This entry records the search for a crystal, among 13 crystals of the Cu3Au type that contain palladium, with an elastic constant C44 of 55.46 GPa, within 5.00 GPa. The elastic constant C44 is calculated with PBEsol in VASP, one candidate at a time. The table below shows the volume per atom of each candidate, as obtained in earlier calculations.

| candidate | volume per atom (Å³) |
|---|---|
| MgPd3 | 14.9 |
| Co3Pd | 11.6 |
| ScPd3 | 15.3 |
| LaPd3 | 17.9 |
| Mn3Pd | 11.4 |
| YPd3 | 16.7 |
| TaPd3 | 15.0 |
| CoPd3 | 13.7 |
| HgPd3 | 15.7 |
| PdIr3 | 14.2 |
| PdMo3 | 15.0 |
| Pd3Ru | 14.2 |
| AuPd3 | 15.1 |

Among crystals of the Cu3Au type that contain palladium, earlier results indicate that a larger volume per atom mostly goes with a lower elastic constant C44. The choice of candidates follows this trend.

ScPd3 is taken as the starting candidate, and its elastic constant C44 is found to be 96.74 GPa. That is too high, so the next candidate has a larger volume per atom: YPd3, at 16.7 Å³. It gives 79.83 GPa. Too high, so LaPd3 is tried next, with a larger volume per atom of 17.9 Å³. Its result is 58.68 GPa. The deviation from the target is within the tolerance, which identifies this crystal as the one sought.